**Screening crystals that contain ruthenium by density of states near the Fermi level**

The task is to find, among 13 crystals that contain ruthenium, one with a density of states near the Fermi level of 0.82 states/eV per atom within 0.02 states/eV per atom. Each candidate is calculated in turn with r2SCAN in the unnamed code.

Earlier calculations give the following values of mean nearest-neighbour distance for the candidates.

```
candidate       structure  mean nearest-neighbour distance (Å)
CuRu5               P-6m2                                2.610
NbRuMo2            P4/mmm                                2.729
Ta2AgRu            I4/mmm                                2.833
Al3Ni2Ru            P-3m1                                2.504
IrRuSiGe             P4mm                                2.541
BaCuRuAs2           I-4m2                                2.634
ZrHfRuN3             P3m1                                2.202
Zr2Ni2PtRuSi4        C222                                2.438
ZrRu3          Cu3Au type                                2.782
IrRu                P-3m1                                2.636
Ti5Ru3             P4/mmm                                2.643
Ta3GaRu2           P4/mmm                                2.743
TiTaRu2           Heusler                                2.695
```

Earlier results for crystals that contain ruthenium show that those with a larger mean nearest-neighbour distance mostly have a higher density of states near the Fermi level. This guides the choice of the next candidate.

Starting with ZrRu3, the result is 1.00 states/eV per atom.

The result lies above the target, so IrRu, whose mean nearest-neighbour distance is smaller at 2.636 Å, is tried. It gives 0.82 states/eV per atom.

Here the crystal meets the target of 0.82 states/eV per atom, and no further candidates need checking.